At which share of Sn replaced by Pb does the Debye temperature of SnTe (rock salt) reach 199.7 K, within 2.0 K? I answered this with PBE calculations in CP2K. I have 0, 25, 50, 75 and 100 % to choose from when setting up runs, and nothing in between.

I started at 50 %, which gives 195.3 K.

The value is below the target. To see which direction raises it, I ran 100 % next and got 177.8 K.

That step went the wrong way, so I tried 25 %, on the other side. It gives 206.0 K.

I stopped here without a setting that works. The neighbours 25 % and 50 % give results on either side of 199.7 K, and neither falls within the tolerance. 50 % comes closest with 195.3 K. Interpolating linearly between them gives about 40 %.